This search looks for the pressure that brings the lattice parameter b of Al2GaPtRu2 (Cmmm) to 12.55 Å, with a tolerance of 0.01 Å, using PBE calculations run in the unnamed plane-wave code. The available settings for this search are 0, 2.5, 5, 7.5 and 10 GPa, so the answer has to be taken from these alone.

We begin at 0 GPa, which yields 12.68 Å. With the value too high, the choice of the next setting follows from the fact that pressure usually shortens the lattice parameters. Accordingly, 5 GPa is tried next, and it yields 12.59 Å.

From a straight line through the latest two values, the target falls at roughly 7.2 GPa. Running the nearest setting, 7.5 GPa, gives 12.55 Å. This is within the tolerance, and the search ends with three runs in total.